### Mean nearest-neighbour distance of GaIn3Se3S (P3m1) against pressure, aiming for a target value

This search looks for the pressure giving GaIn3Se3S (P3m1) a mean nearest-neighbour distance of 2.533 Å, with a tolerance of 0.002 Å. Each run is an LDA calculation in CP2K. We can run at 0, 1, 2 and 4 GPa and at no other settings.

At 0 GPa the calculation returns 2.552 Å.

Current result too high. Physically, pressure usually brings the atoms closer together. That points towards 1 GPa, which returns 2.542 Å.

The last two runs, joined by a straight line, point to roughly 1.9 GPa. Running at 2 GPa, the nearest available, gives 2.533 Å.

This meets the target of 2.533 Å to within the tolerance, and the search ends.